Which of 9 crystals that contain lithium has a formation energy of -1.921 eV/atom, within 0.070 eV/atom? The formation energy is determined for one candidate at a time with Quantum ESPRESSO using PBE. Previous calculations have established the mean nearest-neighbour distance for each candidate, and the table that follows gathers these results.

| candidate | structure | mean nearest-neighbour distance (Å) |
|---|---|---|
| LiAsSe2 | Cc | 2.498 |
| LiPd2Ge | Heusler | 2.633 |
| RbLiSO | P3m1 | 2.133 |
| Li3Mg2In2Ni | P-4m2 | 2.781 |
| LiLaTi2O6 | P4/mmm | 2.089 |
| Li4VSbO6 | C2 | 2.047 |
| LiCuI2 | P4/mmm | 2.916 |
| LiHf2 | I4/mmm | 3.037 |
| LiGa2Ir | Heusler | 2.636 |

Since earlier results for crystals that contain lithium show that those with a larger mean nearest-neighbour distance mostly have a higher formation energy, the mean nearest-neighbour distance of each candidate offered a guide to where its formation energy would lie.

1. Calculated first, Li3Mg2In2Ni has a formation energy of -0.238 eV/atom.
2. As the result exceeds the target, the search turns to a crystal with a smaller mean nearest-neighbour distance, namely RbLiSO (2.133 Å), and obtains -0.970 eV/atom.
3. Too high a result leads next to Li4VSbO6, whose mean nearest-neighbour distance of 2.047 Å is smaller, and the calculation gives -1.953 eV/atom.

The crystal thus satisfies the requirement, and the search concluded after three runs.